Target: a transverse strain of 0.32 % ± 0.03 % for Mg7Zn (P-6m2). Setting varied: strain along [1-100] under uniaxial stress. Method: HSE06 in the unnamed code. Runs are available only at -1, -0.5, +0.5 and +1 %.

Run 1 at −0.5 %: 0.15 %. The last result is too low. Given that a crystal that is stretched in one direction usually shrinks across it, the search continues with −1 %. The result there is 0.31 %. The value falls inside the tolerance, and the search ends here.